This memo tracks a search on SiGe (zinc blende). The share of Ge replaced by C is varied until the lattice parameter a is 5.2862 Å within 0.0600 Å. All runs use PBE in GPAW 26.7.0. Runs are possible at 0, 25, 75 and 100 % only.

Start at 100 %. Result: 4.3891 Å. Run one was made at an extreme setting and came out too low. That leaves settings on one side only. 75 % is next, with a result of 4.6979 Å. By a straight line through the last two results, the target lies at about 27 %. Closest setting: 25 %. It gives 5.2998 Å. The result is close enough to 5.2862 Å. The search ends here, after three runs.